## Solution sheet: biaxial strain in the (0001) plane and the mean nearest-neighbour distance of ZrMoN2 (P-6m2)

For ZrMoN2 (P-6m2), the mean nearest-neighbour distance should be 2.2017 Å, within 0.0010 Å. Which biaxial strain in the (0001) plane gives this? PBEsol calculations in GPAW 26.7.0 are used to find out. The choice of setting is limited to -1.5, -0.75, 0, +0.75 and +1.5 %.

First run: −1.5 %. Result: 2.1761 Å. The result is too low. Recall that stretching a crystal usually moves its atoms apart. We therefore try 0 % and get 2.1901 Å. From the last two runs, a straight line puts the target at about +1.24 %. The nearest setting is +1.5 %. There we get 2.2045 Å. The target is between the values at 0 % and +1.5 %. We try +0.75 % and get 2.1971 Å. The results for +0.75 % and +1.5 % bracket 2.2017 Å. Both miss the tolerance. We report +1.5 % as the closest, with 2.2045 Å. A straight line through the two results gives about +1.22 % for the target.